# The volume per atom of ZnSe (zinc blende) as we varied the share of Zn replaced by Mg

What we set out to find was the share of Zn replaced by Mg that brought the volume per atom of ZnSe (zinc blende) to 23.347 Å³ within 0.200 Å³, using PET-OMAD-S calculations in UPET. Only the settings 0, 25, 50, 75 and 100 % are admissible for the calculations.

We started at 100 % and got 26.152 Å³.
That first run, at the outermost setting, gave a value that was too high. Nothing lay past it, so we went the other way to 50 %, and the result was 24.225 Å³.
Joining the last two results with a straight line pointed to about 27 % for the target. The run at 25 %, the nearest available setting, gave 23.291 Å³.
This result was close enough to the target of 23.347 Å³, and the search ended after three runs.